**Which biaxial strain in the (100) plane gives WMoTe2S2 (Cm) the effective hole mass we want?**

The task is to find the biaxial strain in the (100) plane at which WMoTe2S2 (Cm) has an effective hole mass of 1.528 mₑ, within 0.020 mₑ. I use r2SCAN+D3(BJ) in VASP 6.6.1 for the calculations. Keep in mind that the calculations cover just -0.75, 0, +0.75 and +1.5 %. Values in between were not computed.

Starting at 0 %, I obtain 1.339 mₑ.
This is too low, and one run does not tell me which way to go. So I make a second run at +1.5 %, which gives 1.120 mₑ.
By a straight line through the two most recent points, the target lies at about -1.29 %. At -0.75 %, the closest setting I can use, I get 1.534 mₑ.
That is within the tolerance, which ends the search.

The table below lists all the runs I have just described, in the order in which I made them.

| strain (%) | hole mass (mₑ) |
|---|---|
| 0 | 1.339 |
| 1.5 | 1.120 |
| -0.75 | 1.534 |